A crystal with an electron affinity of 4.5 eV, within a tolerance of 0.1 eV, is sought among 12 films with (100) faces that contain oxygen. Calculations are performed one crystal at a time, with PBE+D3(BJ) in VASP 6.6.1. The crystal structures used here had previously been relaxed with PBEsol.

The band gap of each candidate is known from earlier calculations and is listed below.

```
candidate       crystal structure                     film  band gap (eV)
GeO2(100)                  rutile                    8.9 Å          2.270
BeO(100)                 P4_2/mnm                   11.5 Å          5.839
Li3SbO4(100)               I4/mmm                   10.4 Å          1.778
MgZnGe3O8(100)                  –  10 Å, Zn at the surface          3.135
MgGe3SnO8(100)                  –  10 Å, Sn at the surface          3.391
SiGeN2O(100)                 P2_1                   19.2 Å          2.985
SiO2(100)                  Pna2_1                   12.7 Å          2.398
Mg2Ge3O8(100)                   –  10 Å, Mg at the surface          3.199
SiGeO4(100)                Pmn2_1                    8.4 Å          1.121
AlPO4(100)                    I-4                   10.1 Å          3.907
AlInO3(100)                  C2/m                   18.9 Å          2.620
Bi2SO2(100)                I4/mmm                    3.8 Å          1.702
```

The choice of candidates is guided by earlier results for films with (100) faces that contain oxygen, in which a larger band gap mostly goes with a smaller electron affinity.

Starting with SiGeN2O(100), a value of 3.8 eV was obtained. As the last result is too low, SiO2(100), with a smaller band gap (2.398 eV), was calculated next and gave 4.5 eV. With this result inside the tolerance, the search among the crystals was concluded after two runs.